This entry determines the biaxial strain in the (010) plane at which Si2N2O (Cmc2_1) attains a density of 2.87 g/cm³, within a tolerance of 0.01 g/cm³. The calculations use PET-OMat-S and were run in UPET. The available settings are restricted to -3, -2, -1 and 0 %, and no intermediate values can be computed.

A first calculation at 0 % yields 2.74 g/cm³.

At this stage the result is too low. It is known that stretching a crystal usually lowers its density, and the search therefore moves to -1 %, where the value is 2.78 g/cm³.

On a linear estimate from the preceding two runs, the target should be met near -3.3 %. The next run is at -3 %, the nearest setting available, and gives 2.87 g/cm³.

This result agrees with the target of 2.87 g/cm³ within the tolerance, and the search ends after three runs.